Target maximum zone-centre phonon frequency without LO shift among crystals that contain gallium

Calculations with PET-OMat-S in UPET are made one candidate at a time to find which of 13 crystals that contain gallium has a maximum zone-centre phonon frequency without LO shift of 436.46 cm⁻¹, within 20.00 cm⁻¹.

The table lists the mean nearest-neighbour distance of the candidates, as obtained in earlier calculations.

\begin{tabular}{lr}
\hline
candidate & mean nearest-neighbour distance (Å) \\
\hline
Mn2GaAg4Sn (R-3m) & 2.762 \\
Ga2Fe3Co3C (P4mm) & 2.176 \\
Al2GaInP4 (P3m1) & 2.406 \\
Al4GaIn7N12 (P3m1) & 2.015 \\
MnGa2Ir (P4/mmm) & 2.644 \\
Zn4AlGa7 (Amm2) & 2.629 \\
Ga2In2BiP3 (Cm) & 2.494 \\
Ga7As5P2 (R3m) & 2.442 \\
TaGaCd2As4 (Pmm2) & 2.520 \\
AlGa2SbN2 (P3m1) & 2.089 \\
TbYGa4 (P6/mmm) & 2.687 \\
Ga4PN3 (P-43m) & 2.057 \\
AlGaS3 (Imma) & 2.319 \\
\hline
\end{tabular}

Among crystals that contain gallium, those with a larger mean nearest-neighbour distance have mostly had a lower maximum zone-centre phonon frequency without LO shift in earlier results, and the search uses this as a guide. Candidate 1 is MnGa2Ir, and the result is 217.47 cm⁻¹. The result is too low. The next candidate, AlGaS3, has a smaller mean nearest-neighbour distance (2.319 Å) and gives 434.91 cm⁻¹. This matches the target within the tolerance, so this crystal is the one sought.